**P (R-3m): adjusting the pressure to reach a set minimum direct gap**

Using GPAW 26.7.0 and TASK, we search for the pressure at which P (R-3m) reaches a minimum direct gap of 1.368 eV within 0.100 eV. These values were computed on structures relaxed beforehand with HSE06+D3. Calculations are available only at the following settings: 0, 2, 4 and 6 GPa.

At 2 GPa, the first result is 2.861 eV. The value is too high, but one result does not show the direction. A second run at 0 GPa gives 4.121 eV. Drawing a straight line through the last two points gives an estimate of about 4.4 GPa. We run the nearest setting, 4 GPa, and get 2.111 eV. A straight line through the last two runs reaches the target at about 5.5 GPa. The nearest available setting is 6 GPa, which gives 1.357 eV. Here the result meets the target within the tolerance, and the search is complete after four runs.